To identify a crystal with a maximum zone-centre phonon frequency without LO shift of 216.48 cm⁻¹ (tolerance 30.00 cm⁻¹) among 14 crystals that contain scandium, MACE-MPA-0 calculations were run in MACE 0.3.16 for one candidate at a time. Previously calculated values of the mean nearest-neighbour distance for the candidates are summarised below.

| candidate | structure | mean nearest-neighbour distance (Å) |
|---|---|---|
| Sc3In3B2N8 | P3m1 | 1.918 |
| YScAl2O6 | P4/mmm | 1.980 |
| ScVPt2 | Amm2 | 2.678 |
| ScZnTl | P6_3/mmc | 2.833 |
| LaMgScO4 | Aem2 | 2.044 |
| Sc2AlBiO6 | R32 | 1.968 |
| Sc5GaN6 | P-6m2 | 2.133 |
| Sc2CdSnO6 | P-6m2 | 2.071 |
| ScAlO3 | P6_3/mmc | 2.015 |
| Sc4GaN5 | I4/m | 2.211 |
| Sr2ScNbO6 | Pmm2 | 2.118 |
| Sc2CdSi2O8 | P-3c1 | 1.745 |
| LaScInBiO6 | Pm | 2.143 |
| LuScTa2O8 | C2 | 1.961 |

The choice was guided by earlier results for crystals that contain scandium, in which a larger mean nearest-neighbour distance mostly went with a lower maximum zone-centre phonon frequency without LO shift.

1. For Sr2ScNbO6, the first crystal calculated, the result was 760.65 cm⁻¹.
2. Since the value exceeded the target, the next candidate had a larger mean nearest-neighbour distance. This was ScZnTl (2.833 Å), which gave 204.87 cm⁻¹.

This crystal was therefore the one sought, and the search ended.